# Finding the biaxial strain in the (100) plane that gives Mg2ZnO3 (I4/mmm) the wanted density

For Mg2ZnO3 (I4/mmm), we want the biaxial strain in the (100) plane at which its density equals 4.78 g/cm³ within 0.01 g/cm³. Runs with rigid-ion Morse in LAMMPS 22 Jul 2025 settle this. The settings available for the runs were -1, -0.5, 0, +0.5 and +1 %, and no others.

We start at -0.5 %, which gives 4.82 g/cm³. The value so far is too high. Since stretching a crystal usually lowers its density, the next setting should lie on the side that corrects this, so we try 0 %, which gives 4.78 g/cm³. With this result inside the tolerance, we can stop the search.